**Finding the biaxial strain in the (110) plane that gives Ti2C (Fd-3m) its target density**

This memo tracks a search: for Ti2C (Fd-3m), what biaxial strain in the (110) plane brings the density to 4.47 g/cm³ within 0.01 g/cm³? Each run uses PBEsol in VASP. We can run the calculations at -1.6, -0.8, 0, +0.8 and +1.6 % and at no other settings.

At +0.8 %, the first result is 4.53 g/cm³.

So far the result is too high. We know that stretching a crystal usually lowers its density, so that points to +1.6 % as the next setting. It gives 4.47 g/cm³.

That is inside the tolerance, so the search stops here after two runs.